### Search among crystals of space group P-6m2 for a crystal with a set volume per atom

It is to be found which of 12 crystals of space group P-6m2 reaches a volume per atom of 15.45 Å³ to within 0.80 Å³. For this, PBE calculations in VASP 6.6.1 are run on one candidate at a time. The following table gives the mean atomic mass, already known, for each candidate.

| candidate | mean atomic mass (u) |
|---|---|
| VSnTe3 | 110 |
| SiGe2S | 51 |
| Be2SeO2 | 26 |
| B3C2 | 11 |
| Ge | 73 |
| ZrH4 | 19 |
| Al3Cl | 29 |
| AlIn2B2As | 59 |
| Ir2Ru3 | 138 |
| HfB3N | 45 |
| Zr2H3 | 37 |
| EuAlIr | 124 |

In choosing candidates, use is made of earlier results for crystals of space group P-6m2, in which a larger volume per atom was mostly found where the mean atomic mass was higher. A first calculation was made for B3C2, giving 8.98 Å³. The value is too low. The search moves to a higher mean atomic mass. For SiGe2S, with 51 u, the result is 18.78 Å³. A linear estimate from the last two results places the target near a mean atomic mass of 37 u. The closest remaining candidate is Zr2H3, at 37 u, for which 11.43 Å³ was obtained. A straight line through the last two results puts the target at a mean atomic mass of about 45 u. Of the remaining candidates, HfB3N comes nearest (45 u), and it gave 15.18 Å³. With this result, the crystal sought is identified, and the search is stopped.